At which strain along [11-20] under uniaxial stress does the band gap of AlN (wurtzite) equal 5.65 eV, within 0.01 eV? The question is answered by G0W0@LDA calculations in ABINIT 10.8.3. Structural relaxation preceded these calculations and was performed with PBEsol. The setting can take only the values 0, +0.8, +1.6 and +2.4 %, and no others are available for calculation.

The initial run is made at 0 % and gives 5.85 eV. At the limit of the range the value obtained was higher than required. The search therefore moves inward to +1.6 %, for which the calculation gives 5.72 eV. A straight line through the last two runs reaches the target at about +2.46 %. The nearest available setting, +2.4 %, gives 5.65 eV. This result lies within the tolerance, and the search ended.